Selecting from crystals that contain chromium by density

Among 15 crystals that contain chromium, one with a density of 8.8 g/cm³ (tolerance 0.3 g/cm³) is sought. The density is calculated candidate by candidate using PBEsol in the unnamed code.

The mean atomic mass of each candidate is already known and is listed below.

```
candidate,structure,mean atomic mass (u)
ZrTi3CrN5,I4mm,35.69
Cr4InAgSe8,F-43m,75.89
Cr2F5,C2/c,28.43
CrSi2,P6_222,36.06
Cr3Sn,P6_3/mmc,68.67
MnCr3As4,P2/m,63.83
Hf3CrMo2N6,P3m1,71.95
Ta2CrC3,Immm,74.99
Cr6GeSn,P-3m1,62.91
Ti3CrCN3,Cm,31.20
Na2CrO4,Cmcm,23.14
CrBiO3,R3c,61.79
TiV2Cr2N5,C2/m,32.38
TiCrCN,P4/mmm,31.47
Cr5Fe,Cmmm,52.64
```

For crystals that contain chromium, previous results suggest that the density is mostly higher when the mean atomic mass is higher, and the candidates are chosen with this in mind. The search starts with Hf3CrMo2N6, which gives 11.3 g/cm³. The result exceeds the target, so a crystal with a lower mean atomic mass is needed. Cr5Fe, with 52.64 u, gives 7.9 g/cm³. A linear estimate from the last two results points to a mean atomic mass of roughly 57.75 u. The closest remaining candidate is CrBiO3, at 61.79 u, which gives 8.9 g/cm³. With this result the crystal sought has been found, and the search ends.